For NiF2 (rutile), we look for the strain along [110] under uniaxial stress at which the volume per atom comes to 10.857 Å³, allowing 0.008 Å³ either way. We use PBEsol in SIESTA for each calculation. We can only run the calculations at the following settings: -0.8, 0, +0.8 and +1.6 %. Values in between are not available.

The calculation at 0 % comes first and gives 10.907 Å³. Our result is too high, so we need to move the setting. We know that stretching a crystal usually gives it more volume. That points us to -0.8 %, which gives 10.856 Å³.

We have hit the target of 10.857 Å³ closely enough, so no more runs are needed. In total the search took two runs. An interpolation between the runs puts the exact value of 10.857 Å³ at about -0.784 %.